### Searching crystals that contain tin for a target band gap

Which of 9 crystals that contain tin has a band gap of 4.8 eV, within 0.2 eV? We calculate band gap for one candidate at a time, at the HSE06 level with the unnamed code. All structures had previously been relaxed at the r2SCAN level. Below, the candidates are listed with their known mean atomic mass.

```
candidate           mean atomic mass (u)
HfSnO4 (Pnc2)                       60.2
Ga4Co6Ge3Sn (C2)                    69.2
HgSn5Se6 (C2/m)                    105.7
Ga4Co6GeSn3 (C2)                    75.8
GeSnO4 (I4_1md)                     42.6
Al2Ga2SnO8 (C2/m)                   33.9
CdAg2SnSe4 (I-42m)                  95.3
BaHfSn2O7 (Imma)                    60.5
Cu2HgSnSe4 (I-42m)                  95.3
```

For crystals that contain tin, earlier results show that a higher mean atomic mass mostly goes with a smaller band gap. This trend guides the choice of the next candidate.

Starting with CdAg2SnSe4 yields 0.7 eV. Next is GeSnO4, whose mean atomic mass of 42.6 u is lower. Its result is 3.1 eV. A lower mean atomic mass is needed, and Al2Ga2SnO8 (33.9 u) is calculated next, returning 4.8 eV. The result matches the target of 4.8 eV, so this crystal is the one sought.